Exercise: which of 10 crystals of space group P3m1 has a mean nearest-neighbour distance of 2.687 Å, within 0.010 Å? The mean nearest-neighbour distance is calculated one candidate at a time with PBE+D3(BJ) in VASP 6.6.1. The mean atomic mass is already known for each candidate:

```
candidate,mean atomic mass (u)
Li2Ga2TeSe3,65
In3Ag7,110
HfVSe3S,83
Sn4TeS7,69
TiWSeS3,68
In4SeS3,79
AlGa2InS4,51
ZrPtS4,69
TiPt3Te4Se4,122
Ti3Te4Se2,90
```

For crystals of space group P3m1, earlier results indicate that the mean nearest-neighbour distance is mostly larger where the mean atomic mass is higher. The choice of candidates follows this trend.

Start with Li2Ga2TeSe3. The result is 2.478 Å. The result is below target, so a higher mean atomic mass is called for. Ti3Te4Se2 has 90 u and comes out at 2.655 Å. This is too low, so a crystal with a higher mean atomic mass is tried next: In3Ag7, whose mean atomic mass is 110 u. It gives 2.912 Å. The search stops here after three runs. The rule and the data collected up to this point place the mean atomic mass of the wanted crystal between 90 u and 110 u, and none of the remaining candidates falls in that range. Of all results, Ti3Te4Se2's value of 2.655 Å came closest.